The question is which biaxial strain in the (001) plane brings the volume per atom of Pd2SiGe (P2_1/m) to 16.183 Å³, within 0.020 Å³. Calculations with PET-OMat-S in UPET 0.3.1 answer it. Runs are possible only at -1.2, 0, +1.2 and +2.4 %.

Starting at 0 % yields 15.890 Å³. The value so far is too low. It is known that stretching a crystal usually gives it more volume. This points to +2.4 %. The run there gave 16.190 Å³. This is close enough to 16.183 Å³. The search is complete.